Searching crystals of two elements for a target electronic permittivity

Here 10 crystals of two elements are searched for an electronic permittivity of 4.572, within 0.100, with one candidate at a time calculated by LDA in VASP 6.6.1. Prior to the calculations, r2SCAN was used to relax the crystal structures. The table below summarises the band gap of the candidates, known from earlier calculations.

```
candidate,structure,band gap (eV)
MgH2,Pa-3,2.3
SnO2,Pbcn,1.3
LiC,Immm,3.2
SiO2,P3_221,5.7
SrO2,Cmcm,2.3
MgSe,NiAs type,2.2
MgH2,rutile,3.4
SiO2,C222_1,5.5
SnO2,P3_221,1.7
GeO2,rutile,1.7
```

For crystals of two elements, earlier results indicate that the electronic permittivity is mostly lower where the band gap is larger. The search uses this as a guide.

First comes SiO2 (P3_221), with an electronic permittivity of 2.490.

That is too low, so a crystal with a smaller band gap comes next: LiC, whose band gap is 3.2 eV. It gives 3.324.

Too low a result calls for a smaller band gap, and SnO2 (P3_221), with 1.7 eV, gives 3.776.

Next, because the value is too low, comes SnO2 (Pbcn), whose band gap of 1.3 eV is smaller. Its result is 4.517.

Since this is within the tolerance of the target value, this crystal is the one that was looked for, found after four runs.